A crystal with the target Young's modulus among crystals that contain tungsten

Among 17 crystals that contain tungsten, I searched for one with a Young's modulus of 315.3 GPa, to within 9.0 GPa, calculating candidates one by one with PET-MAD-S 1.6 in UPET.

From earlier calculations I already have the volume per atom for every candidate, listed below.

```
candidate     structure  volume per atom (Å³)
ZrWS2              Pmm2                  15.9
Al2WSnO8             Cm                  11.8
Hf2Ta2WC5          Imm2                  11.4
ZrWMo4N6           P3m1                  10.4
HfWO5              Pmma                  12.6
Nb4WSi5            R-3m                  16.6
TaRuWC            P-6m2                  13.2
Na6WSnO8             P2                  12.1
Ta2W3CN4         I4/mmm                  10.7
KWN2F            P4/mmm                  13.2
GaW4Se8           F-43m                  20.6
NbWSi2Ge2          C2/m                  14.8
TaNbW2Si6Ge2         Pc                  14.3
TiWMoC2             R3m                  11.6
TaW           CsCl type                  16.9
AgIr2W           P4/mmm                  15.4
W2Mo5              R-3m                  15.9
```

The choice is guided by earlier results for crystals that contain tungsten, where a larger volume per atom has mostly come with a lower Young's modulus.

The first run, on HfWO5, gives 229.7 GPa. To bring the value up I go to a smaller volume per atom: ZrWMo4N6 at 10.4 Å³ gives 430.9 GPa. Going by a straight line through the last two results, the target lies near a volume per atom of 11.7 Å³. The closest remaining candidate is TiWMoC2, at 11.6 Å³, which gives 274.9 GPa. The last two results define a straight line that reaches the target at a volume per atom of about 11.3 Å³. Of the candidates not yet calculated, Hf2Ta2WC5 (11.4 Å³) is closest, and its result is 311.7 GPa. This crystal meets the target within the tolerance, and I stopped after four runs.